Calculations with PET-OMAD-S+D3(BJ) in UPET 0.3.1 are used to search 12 crystals of space group I-42m for one with a lattice parameter a of 5.12 Å, within 0.05 Å. Only one candidate is calculated at a time.

The search is guided by the mean atomic mass, which is known for each candidate and given in the table below.

```
candidate   mean atomic mass (u)
CdCu2SnSe4                 84.26
InCd2AgSe4                 95.42
ZnGa2S4                    47.58
In4GeSb2Te                112.88
InCd2CuSe4                 89.88
MgCu2SnSe4                 73.25
Cu2ZnSnSe4                 78.38
Al2GaInN4                  36.82
ScAl2BiO6                  40.39
InCd2AuSe4                106.56
Zr3TiO8                    37.46
CdAu2SiTe4                130.60
```

Earlier results for crystals of space group I-42m show that those with a higher mean atomic mass mostly have a larger lattice parameter a. This is used to guide the choice of the next candidate.

The first candidate chosen is In4GeSb2Te. Its lattice parameter a is calculated as 6.35 Å. A value above the target calls for a crystal with a lower mean atomic mass. The choice falls on ScAl2BiO6 (40.39 u), which yields 5.15 Å. Since the target of 5.12 Å is met within the tolerance, this crystal is taken as the answer.